Screening of sheets that contain zirconium with respect to ionisation energy

A crystal with an ionisation energy of 5.5 eV, within 0.1 eV, was searched for among 13 sheets that contain zirconium. To this end, the ionisation energy was computed with the unnamed plane-wave code, using r2SCAN, for one candidate at a time. Below, the mean nearest-neighbour distance known from earlier calculations is tabulated for each of the candidates.

| candidate | mean nearest-neighbour distance (Å) |
|---|---|
| ZrSe3 | 2.54 |
| Zr4TeSe3S4 | 2.63 |
| Zr2SeS3 | 2.59 |
| ZrSe2 | 2.70 |
| ZrTe2I2 | 2.86 |
| ZrSeS | 2.61 |
| Zr2PtSe3S3 | 2.53 |
| ZrPtSn2Se4S4 | 2.53 |
| ZrSnS4 | 2.56 |
| Zr2TeSeS2 | 2.65 |
| Zr3SnS8 | 2.57 |
| ZrTeSe | 2.77 |
| ZrTiSe4 | 2.60 |

The choice of the next candidate was based on earlier results for sheets that contain zirconium, according to which a larger mean nearest-neighbour distance is mostly accompanied by a lower ionisation energy.

The first candidate was Zr3SnS8, for which an ionisation energy of 6.9 eV was obtained.

The value being above the target, the next candidate was ZrTe2I2, which has a larger mean nearest-neighbour distance (2.86 Å). It gave 5.6 eV.

Since this result lies within the tolerance, the search was concluded with this crystal.